Crystals of four elements: a search by maximum zone-centre phonon frequency without LO shift

Which of these 9 crystals of four elements has a maximum zone-centre phonon frequency without LO shift of 409.00 cm⁻¹, within 20.00 cm⁻¹? We calculate the maximum zone-centre phonon frequency without LO shift for one candidate at a time, using MACE-MPA-0 in MACE. From earlier calculations we already know the volume per atom of each candidate. Here they are:

```
candidate    structure  volume per atom (Å³)
BaTiTeO2          I4mm                 19.12
CsAlTeS           Pmm2                 36.65
Ti2GeSnO8         Cmm2                 10.89
Al4GaAs4P          R3m                 22.89
Li2Ag2BrCl3       Pmm2                 20.82
ScNbSn2O6       P4/mmm                 13.90
ScAl3Ga2N6        P3m1                 11.65
CrCuWS4           P2/m                 20.06
ScPb2BiO6         Amm2                 15.37
```

Here is a helpful pattern from earlier results: among crystals of four elements, the maximum zone-centre phonon frequency without LO shift mostly falls as the volume per atom rises. So we let the volume per atom guide our choice.

1. First we calculate Ti2GeSnO8 and get a maximum zone-centre phonon frequency without LO shift of 760.58 cm⁻¹.
2. To bring the value down, we go to a crystal with a larger volume per atom: Al4GaAs4P, at 22.89 Å³. This gives 409.14 cm⁻¹.

This crystal meets the target of 409.00 cm⁻¹, so no more candidates need to be checked. In total the search took two runs.